Notes on strain along [001] under uniaxial stress and the target volume per atom of CaSe (rock salt)

Target: a volume per atom of 26.78 Å³ for CaSe (rock salt), within 0.03 Å³. To get there, the strain along [001] under uniaxial stress is changed and each run is calculated in ABINIT with PBE. Runs can be done only at 0, +0.75, +1.5 and +2.25 %.

The first setting tried is 0 %, which gives 26.44 Å³.

So far the value is too low. Known from physics: stretching a crystal usually gives it more volume. Next run uses +1.5 % and gives 26.72 Å³.

Right direction, too short a step. The next run at +2.25 % gives 26.86 Å³.

Neither +1.5 % nor +2.25 % comes within the tolerance, though 26.78 Å³ lies between their results and no setting lies between them. Nearest: +1.5 %, with 26.72 Å³. Drawing a straight line between the results gives about +1.82 %.